# Matching a required density within a set of crystals of space group Imma that contain carbon

Among 9 crystals of space group Imma that contain carbon, a crystal with a density of 10.593 g/cm³, within 0.300 g/cm³, was sought. Candidates were calculated one after another using PBEsol in GPAW 26.7.0.

The table below gives the known mean atomic mass of each candidate.

```
candidate  mean atomic mass (u)
TaNbC2                    74.47
SiGeC                     37.58
Hf4SiC                   125.68
Zr4SiC                    67.50
ZrTaC2                    74.05
Ti4SiC                    38.59
TiTaC2                    63.21
Si2C                      22.73
ZrHfC2                    73.43
```

For crystals of space group Imma that contain carbon, earlier results indicated that density mostly rose with mean atomic mass, with a higher mean atomic mass giving a higher density. Candidates were chosen accordingly.

Starting with ZrHfC2, the result was 9.759 g/cm³. Since the last result fell short of the target, ZrTaC2 was tried next, as its mean atomic mass of 74.05 u was higher. It gave 10.482 g/cm³. With a result within the tolerance around the target of 10.593 g/cm³, this crystal was taken as the match after two runs.